At what share of Bi replaced by Sb does the band gap of Bi6Te3Se4S2 (P-1) reach 0.854 eV, within 0.001 eV? Calculations with r2SCAN-L in VASP 6.6.1 answer this. The geometries come from an earlier relaxation with HSE06+D3. The available settings are 0, 33.3, 50, 83.3 and 100 %. No others can be computed.

A first calculation at 83.3 % gives 0.856 eV. The result lies above the target. Which way to move is not yet clear, so a second run follows at 50 %. It gives 0.879 eV.

That step made the result worse. Going the other way, to 100 %, gives 0.854 eV. The target is 0.854 eV, and this result lies within the tolerance. We stop here.